Adjusting the share of In replaced by Al to set the band gap of GaIn3TeSe3 (Cm)

The aim here is to find the share of In replaced by Al at which GaIn3TeSe3 (Cm) has a band gap of 0.659 eV, to within 0.040 eV, using PBE+D3(BJ) in SIESTA. Runs are only possible at the following settings: 0, 33.3, 66.7 and 100 %.

At 100 %, the starting point, the result is 1.054 eV.
Next came 33.3 %, which gave 0.683 eV. It was chosen because the first run, made at the outermost setting, had produced a value that was too high, leaving only the settings on one side.
At 33.3 % the result of 0.683 eV is close enough to 0.659 eV, so we stop here after two runs.